Which strain along [0001] under uniaxial stress gives Si5SnC6 (P3m1) a minimum direct gap of 1.58 eV, within 0.04 eV? Runs with PBEsol in VASP settle it. Calculations can be done at 0, +1.5, +3 and +4.5 % and at no other setting.

A run at 0 % yields 2.28 eV. Starting at the extreme setting left a value that is too high. Every remaining setting lies on one side. The next run uses +1.5 % and gives 2.26 eV. The last step went the right way but not far enough. At +4.5 %, further on, the result is 1.57 eV. The result lies within the tolerance, so no further run is needed. Between the runs, the target of 1.58 eV lies at about +4.46 %.